**Matching a set degree of spin polarisation near the Fermi level: survey of crystals with the Heusler structure**

Which of 9 crystals with the Heusler structure has a degree of spin polarisation near the Fermi level of 96 %, within 3 %? Candidates are calculated one by one, using LDA in Quantum ESPRESSO 7.5.

Previous calculations provide the mean nearest-neighbour distance for each candidate, as follows.

| candidate | mean nearest-neighbour distance (Å) |
|---|---|
| VAlCo2 | 2.43 |
| MnFe2Si | 2.37 |
| MnFe2Ge | 2.41 |
| MnCo2Si | 2.38 |
| AlCo2Ru | 2.47 |
| Co2RuSi | 2.44 |
| MnCrGe2 | 2.51 |
| FeCo2Si | 2.38 |
| VMn2Al | 2.46 |

The selection draws on earlier results for crystals with the Heusler structure, in which a larger mean nearest-neighbour distance has mostly been accompanied by a lower degree of spin polarisation near the Fermi level.

Starting with MnCo2Si, the degree of spin polarisation near the Fermi level comes out at 64 %.

The value falls short of the target. We therefore moved to MnFe2Si, whose mean nearest-neighbour distance is smaller at 2.37 Å, and obtained 95 %.

This is the crystal sought, and the search ends after two runs.